## A crystal with a chosen maximum zone-centre phonon frequency without LO shift among crystals of three elements

Task: among 10 crystals of three elements, find one with a maximum zone-centre phonon frequency without LO shift of 479.4 cm⁻¹, within 10.0 cm⁻¹. Method: PBE. Program: GPAW 26.7.0. One candidate per run.

Earlier calculations give the volume per atom of each candidate. The table lists them.

\begin{tabular}{lrr}
\hline
candidate & structure & volume per atom (Å³) \\
\hline
Sc2Te2Se & P-6m2 & 30.675 \\
ZnHg2Te3 & Imm2 & 34.013 \\
CaMg2N2 & P-3m1 & 13.402 \\
ZrSiO & P4/nmm & 13.363 \\
CdCu2Sn & P-6m2 & 19.126 \\
HfMoC & P3m1 & 14.236 \\
CuAuI2 & P3m1 & 31.799 \\
LiGa2Pd & Heusler & 14.823 \\
InAgAu3 & P3m1 & 21.145 \\
WMo2Si6 & C222 & 13.597 \\
\hline
\end{tabular}

Earlier data on crystals of three elements: volume per atom and maximum zone-centre phonon frequency without LO shift mostly move in opposite directions. So a larger volume per atom points to a lower maximum zone-centre phonon frequency without LO shift. This guides the selection.

The first candidate, InAgAu3, gives 144.2 cm⁻¹.

The result is too low. Next is a crystal with a smaller volume per atom: ZrSiO, with 13.363 Å³. It gives 492.8 cm⁻¹.

A straight line through the last two results puts the target at a volume per atom of about 13.662 Å³. Closest among those left is WMo2Si6 (13.597 Å³), which gives 411.1 cm⁻¹.

This is too low. The next choice is CaMg2N2, whose volume per atom is smaller, at 13.402 Å³. It gives 484.1 cm⁻¹.

This crystal meets the target. The search is complete.